A scan over the biaxial strain in the (0001) plane to reach a wanted in-plane stress for Al3Ga2As2P3 (R3m)

This search asks which biaxial strain in the (0001) plane gives Al3Ga2As2P3 (R3m) an in-plane stress of -1.08 GPa, within 0.20 GPa. The calculations are done with GFN1-xTB in tblite. Runs can be done at -1.5, -0.75, +0.75 and +1.5 %, but not at any setting in between or beyond.

At +1.5 %, the first result is 2.00 GPa.

Physics helps here: more stretching needs more tensile stress. As the current value is too high, we move to +0.75 %. The result is 1.03 GPa.

A linear estimate from the last two runs points to about -0.88 %. We use -0.75 %, the nearest setting we can run, and obtain -1.10 GPa.

That falls close enough to -1.08 GPa, and the search is done.